We want to know the pressure for which the volume per atom of AlAs (zinc blende) comes to 21.480 Å³ within 0.080 Å³. Calculations with PBE+D3, carried out in VASP, will tell us. Keep in mind that runs are available only at 0, 2, 4 and 6 GPa, so the answer has to be one of these values.

At 4 GPa, where we start, the calculation gives 21.981 Å³. Our current result is too high, and we know that pressure lowers the volume per atom. This tells us which side of the range to search, and the next run, with 6 GPa, gives 21.501 Å³. This meets the target of 21.480 Å³ within the tolerance, and the search is complete.